At what thickness of a film with (11-20) faces does AlInAsP (R3m) reach a minimum direct gap of 1.264 eV, to within 0.040 eV? I run PBEsol calculations in the unnamed code to answer that. Keep in mind that the setup allows 4.1, 8.1, 12.2 and 16.3 Å and nothing else.

My first run is at 4.1 Å. It gives 1.959 eV. The first run was made at an extreme of the available settings, and the value obtained was too high. Only the settings on one side therefore remain, and 12.2 Å is taken next. It gives 1.282 eV. It falls within the tolerance, which ends the search after two runs.